Among 12 crystals of three elements, one with a longitudinal speed of sound of 3.2 km/s, within 0.2 km/s, was sought. Candidates were calculated one after another with PET-OMAD-S in UPET.

Each candidate's mean nearest-neighbour distance, as obtained in earlier calculations, is given in the following table.

```
candidate          mean nearest-neighbour distance (Å)
Ta3WMo2 (Amm2)                                   2.715
Al2InPt (P-3m1)                                  2.571
InMo3S3 (P6_3/m)                                 2.555
CaRh2Ge2 (I4/mmm)                                2.578
CsYTe2 (R-3m)                                    3.240
WSn3O8 (Immm)                                    2.015
TiMo3N4 (P-6m2)                                  2.125
PdPtSe4 (Pca2_1)                                 2.527
TiV2B6 (R-3m)                                    1.915
GaAlAs2 (P3m1)                                   2.454
Al2SbP (P-4m2)                                   2.469
ZnPbTe2 (R-3m)                                   2.948
```

Earlier data on crystals of three elements linked a larger mean nearest-neighbour distance with a lower longitudinal speed of sound in most cases. This relation, limited to crystals of three elements, directed the search.

The first calculation, for Al2SbP, returned 5.6 km/s. Above target, so the search moved to a larger mean nearest-neighbour distance: ZnPbTe2 (2.948 Å) gave 3.0 km/s. The match was found here, after two runs.